The goal is a shear modulus of 73.46 GPa, within 4.00 GPa. The candidates are 10 crystals of four elements. We compute them one by one using PET-OMat-S in UPET.

The table below lists the volume per atom for each candidate. These values come from earlier calculations.

| candidate | structure | volume per atom (Å³) |
|---|---|---|
| CoNi2WSi8 | P4mm | 13.75 |
| Rb2Sn4Br5Cl5 | Cm | 33.95 |
| MgCd5Te4Se2 | P3m1 | 33.83 |
| Na2CaIN | P4/mmm | 23.39 |
| Zr3HfNb2N6 | P3m1 | 11.68 |
| Mg5Hg2TeS6 | R3m | 25.63 |
| GaIn2As2N | Cm | 22.42 |
| Ba2LaNi3O7 | Pmmm | 14.35 |
| Ba2Sr2TeSe3 | P4/mmm | 36.33 |
| Sc2AlInN4 | P2/m | 11.18 |

Earlier results give us a hint for crystals of four elements. Those with a larger volume per atom mostly have a lower shear modulus. We let this guide the choice.

The search begins with Na2CaIN. Its shear modulus is 24.93 GPa. Below target. We go to Zr3HfNb2N6, with its smaller volume per atom of 11.68 Å³, and get 121.75 GPa. The result is too high, so the next volume per atom should be larger. GaIn2As2N has 22.42 Å³. It gives 33.49 GPa. The result is too low, so the next volume per atom should be smaller. CoNi2WSi8 has 13.75 Å³. It gives 73.21 GPa. That result falls inside the tolerance. The search ends here with this crystal, after four runs.